The search for a given volume per atom among crystals of three elements

Which of 11 crystals of three elements has a volume per atom of 14.67 Å³, within a tolerance of 0.90 Å³? To answer this, the volume per atom of individual candidates is calculated in turn with PBEsol in GPAW. Values of the mean atomic mass, available beforehand for every candidate, are collected in the table below.

| candidate | structure | mean atomic mass (u) |
|---|---|---|
| Ag5Bi3Sb4 | Pmm2 | 137.78 |
| SrZrO3 | Amm2 | 45.37 |
| NaGaSe2 | I4/mcm | 62.66 |
| MgZn2O3 | Imm2 | 33.84 |
| In3Cu2Au | P-3m1 | 111.42 |
| TlBiTe2 | R-3m | 167.14 |
| MgAl2O4 | spinel | 20.32 |
| TiAl2Cu | P3m1 | 41.34 |
| SiGe3Sn2 | Cm | 80.57 |
| Tl2BrCl | Fd-3m | 131.03 |
| BiSbSe3 | C2 | 113.53 |

In selecting candidates, use is made of the observation, based on earlier results for crystals of three elements, that a higher mean atomic mass is mostly associated with a larger volume per atom. As the first candidate, In3Cu2Au is calculated, yielding a volume per atom of 19.43 Å³. Since the result exceeds the target, the next candidate is chosen with a lower mean atomic mass. This is SiGe3Sn2, with a mean atomic mass of 80.57 u, and its calculation yields 26.03 Å³. With SiGe3Sn2, the result diverged from the target in spite of the rule of thumb, which suggests that more than the mean atomic mass is involved. To lower the result, a candidate with a lower mean atomic mass is selected, namely MgAl2O4 (20.32 u). It yields 9.59 Å³. The straight line defined by the last two results reaches the target at a mean atomic mass of approximately 38.94 u. The next calculation is therefore made for TiAl2Cu, whose mean atomic mass of 41.34 u is closest, and gives 14.93 Å³. The deviation from the target lies within the tolerance. This crystal is accordingly the one sought, found after four runs.